The minimum direct gap across crystals of three elements and the search for a match

Among 13 crystals of three elements, we look for one with a minimum direct gap of 2.588 eV, within 0.200 eV, calculating the minimum direct gap with rSCAN in GPAW 26.7.0 for one candidate at a time. Structural relaxation was carried out separately, with r2SCAN, ahead of these calculations. For guidance we list the known mean atomic mass of each candidate:

| candidate | structure | mean atomic mass (u) |
|---|---|---|
| GaIn2P3 | Imm2 | 65.38 |
| Al3InO6 | Pm | 29.18 |
| Cd2TeSe | P-4m2 | 107.85 |
| Be2TeSe | I-42d | 56.15 |
| Si2CO6 | C222 | 18.24 |
| LuYO3 | P3m1 | 62.37 |
| AlAgTe2 | P-4m2 | 97.51 |
| Zr3HfO8 | Pmm2 | 48.35 |
| YIn5N6 | P-3m1 | 62.25 |
| HfSiC2 | R3m | 57.65 |
| TaVO5 | Pmc2_1 | 44.56 |
| TiZnF6 | R-3 | 28.40 |
| SrGeO3 | cubic perovskite | 41.65 |

Earlier results for crystals of three elements show that those with a higher mean atomic mass mostly have a smaller minimum direct gap, and we use this to guide the choice among them. The search starts with Cd2TeSe, which gives 0.866 eV. This is too low, so we turn to a crystal with a lower mean atomic mass: AlAgTe2, whose mean atomic mass is 97.51 u. It gives 1.016 eV. Being below the target, this calls for a candidate with a lower mean atomic mass. GaIn2P3, at 65.38 u, gives 1.252 eV. The value lies below the target, so we move to Zr3HfO8, whose lower mean atomic mass of 48.35 u should help. It gives 4.766 eV. A straight line through the last two results puts the target at a mean atomic mass of about 58.91 u. Of the candidates left, HfSiC2 comes nearest, with 57.65 u, and it gives 1.581 eV. From a linear estimate based on the last two results, the target corresponds to a mean atomic mass near 54.71 u. The closest remaining candidate is Be2TeSe (56.15 u), which yields 2.605 eV. This meets the target of 2.588 eV within the tolerance, so the search ends with this crystal.